For GaInSe2 (P3m1), the biaxial strain in the (0001) plane is to be found at which the minimum direct gap equals 0.527 eV to within 0.020 eV. The question is answered by calculations with optB88-vdW, using SIESTA 5.4.2. The structures used here were obtained beforehand by relaxation with r2SCAN+D3(BJ). No settings other than -0.75, 0, +0.75 and +1.5 % were considered in the calculations.

At -0.75 %, the first run yields 0.676 eV. A value that was too high was obtained in the first run, which used one of the two extreme settings. The remaining candidates all lay on one side, and 0 % was taken next. The result was 0.521 eV. This value lies within the tolerance, so the search was concluded after two runs.